The aim is to find, among 8 crystals of space group P4/mmm, a crystal whose formation energy is -2.59 eV/atom within 0.10 eV/atom. We use PBE in GPAW 26.7.0 and calculate one candidate at a time. Below, each candidate is shown with its mean atomic mass, which is known beforehand.

```
candidate,mean atomic mass (u)
Mn2FeNi,56.10
TaNbGe2,104.78
WMoSi4,65.36
BaCaV2O6,37.53
LiGa6Pd,66.46
Ca2TiSnO6,34.27
Hg2TeS,140.21
ZnCuO2,40.23
```

In earlier results for crystals of space group P4/mmm, a higher mean atomic mass usually came with a higher formation energy. The search makes use of this.

For Mn2FeNi, the first candidate, the formation energy is 0.06 eV/atom.

This is too high, so we go to a crystal with a lower mean atomic mass: Ca2TiSnO6, whose mean atomic mass is 34.27 u. It gives -2.55 eV/atom.

The search ends with Ca2TiSnO6, which gives -2.55 eV/atom. This took two runs.